Matching a wanted minimum direct gap within films that contain boron

Among 11 films that contain boron, we seek one whose minimum direct gap equals 0.70 eV within 0.08 eV, evaluating the candidates one after another with PBEsol in the unnamed code. Earlier calculations provide the mean nearest-neighbour distance for every candidate, as summarised below.

```
candidate          crystal structure                   film  mean nearest-neighbour distance (Å)
AlB2PN2(100)                    Imm2                  5.1 Å                                 1.55
Al2GaBSb2As2(010)                 Cm                 10.0 Å                                 2.31
GaBSb2(11-20)                    R3m                  8.0 Å                                 2.35
Al3GaB2N6(10-10)                   –  9 Å, B at the surface                                 1.70
BSbO4(110)                  I4_1/amd                  4.4 Å                                 1.60
SrB2C2(100)                   I4/mcm                 10.8 Å                                 1.74
AlBN2(11-20)                     R3m                  8.5 Å                                 1.59
AlGa2BAs4(11-20)                P3m1                  7.7 Å                                 2.28
Sr2MgB2S6(100)                  C2/m                  9.7 Å                                 2.09
AlB2AsP2(11-20)                 P3m1                  6.7 Å                                 2.03
Ga2BSbAs2(11-20)                P3m1                  3.9 Å                                 2.23
```

Among films that contain boron, a larger mean nearest-neighbour distance has mostly gone with a smaller minimum direct gap in earlier results, which helped direct the search. The first candidate is Al3GaB2N6(10-10), whose minimum direct gap comes out as 3.22 eV. This is too high, so a crystal with a larger mean nearest-neighbour distance comes next: GaBSb2(11-20), whose mean nearest-neighbour distance is 2.35 Å. It gives 0.67 eV. This is the crystal that was sought, and the search ends here.